For 10 elemental crystals, the question is which one has an elastic constant C11 of 61.19 GPa within 3.00 GPa. Runs use PBE+D3 with CP2K 2026.2, one crystal at a time. The table lists the volume per atom of every candidate, taken from earlier calculations.

| candidate | structure | volume per atom (Å³) |
|---|---|---|
| Te | P3_221 | 33.43 |
| Te | P3_121 | 33.38 |
| Ca | bcc | 44.21 |
| Se | P3_121 | 25.72 |
| Sn | I4/mmm | 27.84 |
| In | I4/mmm | 26.70 |
| As | Pm-3m | 20.17 |
| Ge | diamond | 23.74 |
| In | bcc | 27.10 |
| Cd | R-3m | 23.38 |

Within elemental crystals, earlier data link a larger volume per atom with a lower elastic constant C11 in most cases. This guides the choice, and the rule is not applied beyond elemental crystals.

1. The search begins with Ge, whose elastic constant C11 comes out at 102.66 GPa.
2. The next candidate, Sn, has a larger volume per atom of 27.84 Å³ and gives 59.53 GPa.

This crystal is the one sought, and the search ends after two runs.